**Searching among crystals that contain barium for a given Young's modulus**

The task is to find, among 10 crystals that contain barium, a crystal whose Young's modulus is 96 GPa, with a tolerance of 8 GPa. Each candidate is calculated in turn using HSE06 in the unnamed plane-wave code.

The table below lists the volume per atom of each candidate, taken from earlier calculations.

\begin{tabular}{lr}
\hline
candidate & volume per atom (Å³) \\
\hline
BaSr3CaO5 (Cm) & 17.3 \\
BaSrLi2Bi2 (P-3m1) & 31.3 \\
BaO (NiAs type) & 20.4 \\
Ba6SiGeO2 (P4/mmm) & 30.9 \\
Ba2TiTaO6 (Fm-3m) & 13.1 \\
BaCaLi2Bi2 (P-3m1) & 29.3 \\
BaMgAl3 (I-4m2) & 25.1 \\
BaMgGa3 (I-4m2) & 23.9 \\
BaSrO2 (P-6m2) & 18.6 \\
Ba2ZrPdO6 (Fm-3m) & 13.5 \\
\hline
\end{tabular}

Earlier results for crystals that contain barium show that those with a larger volume per atom mostly have a lower Young's modulus. This guides the choice of the next candidate.

The search begins with Ba2TiTaO6, for which the calculation gives 266 GPa. That is too high, so the next candidate is a crystal with a larger volume per atom: BaCaLi2Bi2, whose volume per atom is 29.3 Å³. It gives 61 GPa. From the last two results, a straight line suggests a volume per atom of about 26.5 Å³. The remaining candidate closest to this is BaMgAl3 (25.1 Å³), giving 90 GPa. This crystal is therefore the one we were looking for, and no further candidates need checking.